**Matching a required density within crystals with the zinc-blende structure**

Of 12 crystals with the zinc-blende structure, which reaches a density of 5.647 g/cm³, within 0.100 g/cm³? Calculations with PET-MAD-S 1.6+D3(BJ) in UPET answer this, one candidate at a time.

Known mean atomic mass of the candidates:

| candidate | mean atomic mass (u) |
|---|---|
| AlN | 20 |
| ScP | 38 |
| CdS | 72 |
| ZnO | 41 |
| CuCl | 49 |
| GeC | 42 |
| GaSb | 96 |
| AlSb | 74 |
| HgTe | 164 |
| CdSe | 96 |
| BAs | 43 |
| BP | 21 |

Earlier results for crystals with the zinc-blende structure show that a higher mean atomic mass mostly goes with a higher density. This guides the choice of candidates. HgTe is calculated first and gives 7.811 g/cm³. This is too high, so the next candidate has a lower mean atomic mass: GaSb, with 96 u. It gives 5.595 g/cm³. This is within the tolerance, and the search stops at this crystal after two runs.